The search for a specified band gap among crystals of space group Cm that contain oxygen

Using PBE in CP2K, we calculate the band gap of one candidate after another from 10 crystals of space group Cm that contain oxygen until one comes within 0.200 eV of 3.203 eV. Earlier calculations give the formation energy for every candidate, as set out in the following table.

| candidate | formation energy (eV/atom) |
|---|---|
| LuAlGaInO6 | −2.34 |
| Ba3SrI4O2 | −2.28 |
| La2LuScO6 | −3.39 |
| Sc2HfSiO7 | −3.30 |
| CdSn5O6 | −1.12 |
| Al3BiO6 | −2.22 |
| Sc2TiSiO7 | −3.21 |
| LaY2AlO6 | −3.18 |
| Sc2ZrSiO7 | −3.24 |
| Y2HfGeO7 | −3.06 |

The choice is guided by earlier results for crystals of space group Cm that contain oxygen, in which those with a higher formation energy mostly have a smaller band gap. The search begins with LaY2AlO6, for which the calculation gives 2.804 eV. That is too low, so the next candidate is a crystal with a lower formation energy: La2LuScO6, whose formation energy is −3.39 eV/atom. It gives 3.285 eV. This crystal is therefore the one we were looking for, and no further candidates need checking.